The task is to find the biaxial strain in the (111) plane that brings the volume per atom of AgBr (rock salt) to 22.94 Å³. A deviation of up to 0.01 Å³ is accepted. We use PBEsol in ABINIT. We can compute results at -1, -0.5, 0, +0.5 and +1 %, and at no other setting.

First, a run at 0 %. It gives 22.84 Å³. The value so far is too low. It is known that stretching a crystal usually gives it more volume. The next run therefore used +0.5 % and gave 22.89 Å³.

Drawing a straight line through the last two results gives about +1.00 %. The run at +1 %, the nearest setting, yields 22.94 Å³. This matches the target within the tolerance, so the search ends after three runs.